At which biaxial strain in the (001) plane does the minimum direct gap of Na2CO3 (C2/m) come to 4.567 eV, give or take 0.008 eV? We answer this with revPBE+D3(BJ) runs in CP2K 2026.2. The structures used here were relaxed with r2SCAN first. The available settings are limited to -1.5, 0, +1.5 and +3 %, and the answer must be sought among these.

First run at 0 %: 4.526 eV. Too low so far. To see which direction helps, a second run at +1.5 %: 4.475 eV. The linear estimate says about -1.2 %. We ran the nearest available setting, -1.5 %, and got 4.566 eV. That is within the tolerance, so the search stops here after three runs.

Below is the full list of runs described above, kept in run order.

| strain (%) | minimum direct gap (eV) |
|---|---|
| 0 | 4.526 |
| 1.5 | 4.475 |
| -1.5 | 4.566 |